We have been determining, by calculation with PET-OMat-S in UPET, which share of As replaced by P gives Al3AgAs2Te2 (P-4m2) a density of 4.46 g/cm³ to within 0.02 g/cm³. The calculations could only be carried out at 0, 25, 50, 75 and 100 %, so the answer has to be read from these settings.

Our starting point was 0 %, where the calculation gave 4.52 g/cm³. Since the first result was too high and had come from a setting at the edge of the range, every remaining candidate lay on a single side of it. The search moved to 50 %, and this run gave 4.32 g/cm³. Following a straight line through the previous two results, we expected to meet the target at about 15 %. The closest available setting, 25 %, gave 4.42 g/cm³. With the neighbouring settings 0 % and 25 % bracketing the target of 4.46 g/cm³ but neither result within the tolerance, the search concluded without success. Of the two, 25 % came nearest, at 4.42 g/cm³. Linear interpolation between them gives an estimate of about 15 %.